# Using the biaxial strain in the (11-20) plane to bring the density of MgNi3O4 (Pm-3m) to a wanted value

Suppose we need MgNi3O4 (Pm-3m) with a density of 6.10 g/cm³, within 0.02 g/cm³. Which biaxial strain in the (11-20) plane achieves this? Calculations with PBEsol in VASP 6.6.1 will tell. Calculations are available only at the following settings: -2.4, -1.2, 0, +1.2 and +2.4 %.

To start, we try 0 %, which gives 6.21 g/cm³.

So far the result is too high. We know that stretching a crystal usually lowers its density. Following that, the next run uses +1.2 % and yields 6.13 g/cm³.

That step went the right way but not far enough, so the next run is at +2.4 %, further on. It gives 6.05 g/cm³.

Between the neighbouring settings +1.2 % and +2.4 % lies the target, 6.10 g/cm³, but neither result is within the tolerance. The search therefore ends without a match. The closest is +1.2 %, giving 6.13 g/cm³. Interpolating in a straight line gives about +1.7 %.

All of the runs discussed in the steps above are summarised in the table that follows, in the order they were made.

```
strain (%)  density (g/cm³)
0                      6.21
1.2                    6.13
2.4                    6.05
```